To settle which biaxial strain in the (10-10) plane yields a volume per atom of 24.23 Å³ for In4As3N (R3m), within 0.06 Å³, a series of PET-OMAD-S calculations was run in UPET. Because runs can only be performed at -2.4, -1.2, 0, +1.2 and +2.4 %, the question comes down to choosing among these settings.

A first calculation at 0 % yields 24.84 Å³. So far the result is too high. Physics offers a guide here: stretching a crystal usually gives it more volume. Following that hint, the next run uses -1.2 % and yields 24.52 Å³. A straight line through the last two runs reaches the target at about -2.3 %. The nearest available setting is -2.4 %, which gives 24.24 Å³. With that, the target of 24.23 Å³ is met within the tolerance, and three runs turned out to be enough.